Selecting from crystals that contain silver by band gap

To find a band gap of 1.82 eV within 0.09 eV among 11 crystals that contain silver, candidates are calculated one at a time with mBJ in VASP 6.6.1. All crystal structures were relaxed beforehand with PBE. The known mean atomic mass of the candidates is as follows:

```
candidate         mean atomic mass (u)
Ag3SbSe3 (R3c)                    97.5
LiAgF2 (P3m1)                     38.2
YAgSO (I-4m2)                     61.2
Ag3BSe3 (R-3c)                    81.6
AgGaS2 (R3m)                      60.4
LiAgF2 (I-42d)                    38.2
LiNb2AgO6 (R3)                    39.7
Cs3KAg2Sb2 (Pm)                  112.1
Na2CuAgO4 (Amm2)                  35.2
ScAgF4 (R-3m)                     38.1
GaInAg2S4 (I-4)                   66.1
```

Since earlier results for crystals that contain silver show that a higher mean atomic mass mostly goes with a smaller band gap, the choice follows this trend.

For the first candidate, GaInAg2S4, the band gap is 1.71 eV.

Since the result is too low, we turn to a lower mean atomic mass and take AgGaS2 (60.4 u). It gives 1.85 eV.

It is thus the crystal sought, identified after two runs.